We searched for the biaxial strain in the (001) plane that brought the density of ZnCu2SiTe4 (I-42m) to 5.535 g/cm³, within 0.007 g/cm³, using HSE06 calculations performed with VASP. The grid of settings comprised 0, +0.8, +1.6 and +2.4 % only.

The search began at +1.6 %, where the value was 5.566 g/cm³.

The run so far had given a value that was too high. The next setting, +2.4 %, was taken on the side indicated because stretching a crystal usually lowers its density. It yielded 5.530 g/cm³. This was within the tolerance, and the search ended.